# Finding the pressure that gives Y2InN3 (P-3m1) a wanted mean nearest-neighbour distance

At which pressure does the mean nearest-neighbour distance of Y2InN3 (P-3m1) reach 2.340 Å, within 0.003 Å? This is answered with r2SCAN calculations in the unnamed code. The available settings are 0, 5, 10 and 15 GPa. Runs at other values are not possible.

A first calculation at 0 GPa gives 2.398 Å. So far the result is too high. From physics we know that pressure usually brings the atoms closer together. Following that, the next run is at 10 GPa, which gives 2.356 Å. A straight line through the last two runs reaches the target at about 13.8 GPa. The nearest available setting is 15 GPa, which gives 2.338 Å. Since this lies within the tolerance, the setting is accepted and the search ends.